We want the strain along [001] under uniaxial stress at which the transverse strain of WMo2 (Fmmm) comes to −0.264 %, give or take 0.060 %. Calculations with EAM in LAMMPS should tell us. For this study, runs are limited to -2, -1, +1 and +2 %, with nothing in between.

The first run, at −1 %, gives 0.309 %.

So far the result is too high. We know that a crystal that is stretched in one direction usually shrinks across it, so that points to +2 % as the next setting. It gives −0.570 %.

From the last two runs, a linear estimate lands at about +1.0 %. The closest setting we can use is +1 %. Result: −0.293 %.

Close enough to the target of −0.264 %, so we are done after three runs.

The table below lists every run from this memo in the order it was carried out.

```
strain (%)  transverse strain (%)
−1                          0.309
2                          −0.570
1                          −0.293
```